Tuning the volume per atom of Ga2In2AsP3 (Pmm2) by strain along [100] under uniaxial stress

The question is: what strain along [100] under uniaxial stress brings the volume per atom of Ga2In2AsP3 (Pmm2) to 23.44 Å³, to within 0.02 Å³? The calculations use PET-OMAD-S in UPET. For this question, the set of allowed settings is fixed: -2, -1, 0, +1 and +2 %.

The first run, at 0 %, gives 23.32 Å³.

At this point the result is too low. It is known that stretching a crystal usually gives it more volume. Applying this, the next setting is +2 %, and the run gives 23.53 Å³.

The linear estimate from the last two runs is about +1.1 %. At +1 %, the nearest available setting, the result is 23.43 Å³.

This lies within the tolerance around the target, and the search is complete after three runs.